We look for the share of Si replaced by Sn at which Si3Ge3N8 (R-3m) has an elastic constant C11 of 394.2 GPa, within 10.0 GPa. The runs use PET-OMAD-S in UPET. The set of settings for which results can be obtained is limited to 0, 33.3, 66.7 and 100 %.

The search begins at 33.3 %, where the value is 497.8 GPa.

Too high. To find the direction, a second run follows at 66.7 %, with the result 452.7 GPa.

Not yet far enough. Continuing to 100 % yields 393.0 GPa.

This meets the target 394.2 GPa within the tolerance. The search ends, having taken three runs.